**Finding the right biaxial strain in the (001) plane for the effective electron mass of Sc5InN6 (C2/m)**

Which biaxial strain in the (001) plane puts the effective electron mass of Sc5InN6 (C2/m) at 0.478 mₑ, allowing 0.008 mₑ either way? Runs with PBE in VASP 6.6.1 provide the answer. The calculations could be run only at -0.8, 0, +0.8 and +1.6 %.

A first run at 0 % returns 0.417 mₑ. That is too low. A single run does not show which way to go, so a second run follows at +0.8 %. It gives 0.454 mₑ. By a linear estimate, the target lies near +1.32 %. The next run uses the closest setting, +1.6 %. It returns 0.494 mₑ. Here the search comes up empty. The target of 0.478 mₑ falls between the results of the neighbouring settings +0.8 % and +1.6 %. Neither one is close enough. +1.6 % comes nearest, with 0.494 mₑ. Interpolating in a straight line suggests the target would be reached at about +1.28 %.